Aim: find the biaxial strain in the (001) plane at which the density of In5SbAs2P2 (Imm2) reaches 5.03 g/cm³, within 0.01 g/cm³. Calculations with PBE in VASP answer this. The choice of setting is limited to -3, -1.5, 0, +1.5 and +3 %.

At 0 %, the first run gives 5.10 g/cm³. The value so far is too high. Since stretching a crystal usually lowers its density, the next setting is +3 %. It gives 4.97 g/cm³.

Drawing a straight line through the last two results points to about +1.6 %. The next run is at +1.5 %, the nearest possible. It gives 5.03 g/cm³. This is close enough. The search stops.